At what biaxial strain in the (001) plane does TiRu (CsCl type) have a density of 8.739 g/cm³, within 0.020 g/cm³? This is determined by calculation, using r2SCAN in VASP 6.6.1. Runs are limited to -2.4, -1.6, -0.8 and 0 %, and no intermediate settings are available.

We began at 0 %, which gives 8.550 g/cm³. The value so far is too low. Since stretching a crystal usually lowers its density, the next setting is −0.8 %, on the side this indicates. It gives 8.651 g/cm³.

A straight line through the last two runs suggests −1.50 %. The nearest setting that can be used is −1.6 %, giving 8.752 g/cm³. This meets the target of 8.739 g/cm³ within tolerance. The search is complete after three runs.